What share of As replaced by P brings the band gap of Ga3CuAs2Te2 (P-4m2) to a target value

To find the share of As replaced by P at which the band gap of Ga3CuAs2Te2 (P-4m2) comes to 0.16 eV (within 0.01 eV), I ran PBEsol calculations in Quantum ESPRESSO. Runs were only possible at 0, 50, 75 and 100 %, so the answer is limited to those points.

At 0 %, the first calculation comes out at 0.00 eV.
With the first run at the end of the range already too low, the search could only move one way. Running 75 % gave 0.22 eV.
A straight line through the last two runs reaches the target at about 55 %. The nearest available setting is 50 %, which gives 0.16 eV.
That matches 0.16 eV within tolerance, so the search is done.